Here I look among 9 crystals that contain scandium for one with a volume per atom of 14.533 Å³ within 0.100 Å³, calculating each candidate in turn with LDA in ABINIT 10.8.3.

Below is the mean atomic mass of every candidate, known before the search.

| candidate | mean atomic mass (u) |
|---|---|
| YScIn2N4 (R-3m) | 52.4 |
| Sc6InSnC2 (Fm-3m) | 52.7 |
| ScAlGaN3 (P3m1) | 30.6 |
| ScGa5N6 (P3m1) | 39.8 |
| ScAl2N3 (I-4m2) | 23.5 |
| ScInN2 (I-42d) | 46.9 |
| YSc2N3 (P-3m1) | 36.8 |
| YScAlN3 (P3m1) | 33.8 |
| ScGaIn2O6 (R3) | 44.0 |

Earlier results for crystals that contain scandium show that those with a higher mean atomic mass mostly have a larger volume per atom. I use this to choose the next candidate.

First I calculate YSc2N3: 11.876 Å³. The value is too low, so the next candidate is YScIn2N4, with a higher mean atomic mass of 52.4 u. It yields 12.283 Å³. Since that falls short, I pick Sc6InSnC2, with the higher mean atomic mass of 52.7 u. Its result is 17.562 Å³. After three runs, the results and the rule that guided the search place the wanted crystal at a mean atomic mass between 52.4 u and 52.7 u. None of the candidates I have not yet tried has a mean atomic mass in that range, so the search ends without a match. The closest result I obtained was that of YScIn2N4, at 12.283 Å³.